This entry finds the biaxial strain in the (11-20) plane at which the minimum direct gap of CsGeI3 (R3m) reaches 0.693 eV, within 0.006 eV. Calculations with PBEsol in the unnamed code supply each value. Only the settings -1, -0.5, 0, +0.5 and +1 % are available for this search.

A first run at +1 % returns 0.808 eV.

The first result, from a setting at the end of the range, lies above the target. The remaining settings all lie on one side, and the search picks 0 % from them. This run returns 0.748 eV.

By a linear estimate from the last two runs, the target lies at about -0.92 %. At the nearest setting, -1 %, the result is 0.693 eV.

This lies within the tolerance, so the search stops here.

All runs appear below in the sequence in which they were carried out.

| strain (%) | minimum direct gap (eV) |
|---|---|
| 1 | 0.808 |
| 0 | 0.748 |
| -1 | 0.693 |